Locating a chosen elastic constant C12 among crystals that contain indium

Among 15 crystals that contain indium, we look for one whose elastic constant C12 comes to 33.94 GPa, allowing 5.00 GPa. The elastic constant C12 is obtained with PET-OMAD-S+D3(BJ) in UPET, candidate by candidate.

Values of the formation energy, known from earlier calculations, are available for all candidates and are gathered below.

| candidate | formation energy (eV/atom) |
|---|---|
| AlGaIn4P6 (P3m1) | -0.220 |
| Ga4InSb5 (I-4m2) | -0.045 |
| ScInN2 (I4_1/amd) | -1.035 |
| Sc5In3N8 (P3m1) | -1.244 |
| AlGaIn4As6 (P3m1) | -0.163 |
| Al4In3As4P3 (R3m) | -0.264 |
| Y2Al2In3N7 (R3m) | -0.833 |
| GaInN2 (R-3m) | -0.078 |
| AlIn2AsP2 (P3m1) | -0.215 |
| Ga4InN5 (I-4m2) | -0.529 |
| Ga2InSb3 (P3m1) | -0.024 |
| ScInN2 (R-3m) | -1.062 |
| YInB2N4 (R3m) | 0.158 |
| InP (wurtzite) | -0.149 |
| AlGaIn4N6 (P3m1) | -0.339 |

For crystals that contain indium, earlier results link a higher formation energy to a lower elastic constant C12 in most cases. The choice of the next candidate follows this rule.

1. Calculated first, Al4In3As4P3 has an elastic constant C12 of 49.33 GPa.
2. The result lies above the target. The next candidate therefore has a higher formation energy, namely InP at -0.149 eV/atom, and gives 52.69 GPa.
3. Against expectation, the calculation for InP leads away from the target. Since the formation energy does not account for everything, more candidates have to be tried. Being too high, the value points to a higher formation energy. Accordingly, Ga2InSb3 (-0.024 eV/atom) is calculated next, giving 33.97 GPa.

Since this falls within the tolerance, the search is complete and this crystal is the answer.